There are 12 crystals of space group Pmm2 to choose from. We want one with a shear modulus of 36.2 GPa, give or take 1.0 GPa. Each candidate is calculated in turn with EAM in LAMMPS 22 Jul 2025.

The volume per atom of every candidate is already known from earlier calculations. Here they are.

| candidate | volume per atom (Å³) |
|---|---|
| CoNi2Cu6Pt3 | 11.7 |
| Ag7Pd | 16.8 |
| Fe4Ni2PdPt | 12.1 |
| FeCo2Ni | 11.2 |
| Fe3Co4Ni4Pt | 11.3 |
| Fe8Co4NiPd3 | 12.2 |
| FeCo2Ni4Cu | 11.2 |
| ZrCu6W | 13.1 |
| CoNi2Cu | 11.2 |
| Ni2PdPt | 12.7 |
| FeCo2Pt | 11.6 |
| FeCo2Pd | 12.2 |

Earlier results for crystals of space group Pmm2 show a pattern. Those with a larger volume per atom mostly have a lower shear modulus. This guides the choice of the next candidate.

First up is FeCo2Pt, with a shear modulus of 44.6 GPa. To bring the value down, we need a larger volume per atom. Ni2PdPt has 12.7 Å³ and gives 37.3 GPa. A straight line through the last two results puts the target at a volume per atom of about 12.9 Å³. Of the crystals left, ZrCu6W comes closest, at 13.1 Å³. It gives 36.3 GPa. So the search has found its crystal. It took three runs.